### Finding the biaxial strain in the (0001) plane that gives AcN (wurtzite) a chosen mean nearest-neighbour distance

The aim is to find the biaxial strain in the (0001) plane that gives AcN (wurtzite) a mean nearest-neighbour distance of 2.543 Å, to within 0.001 Å. Runs with r2SCAN in the unnamed plane-wave code settle the question. Runs are available only at the following settings: -0.75, 0, +0.75 and +1.5 %.

The search starts at +1.5 %, which gives 2.552 Å. Going to +0.75 % is the natural next step, because the value is too high and stretching a crystal usually moves its atoms apart. The run at +0.75 % gives 2.551 Å. Going the same way a bit further, the run at 0 % gives 2.543 Å. This is close enough to 2.543 Å, so no further runs are needed.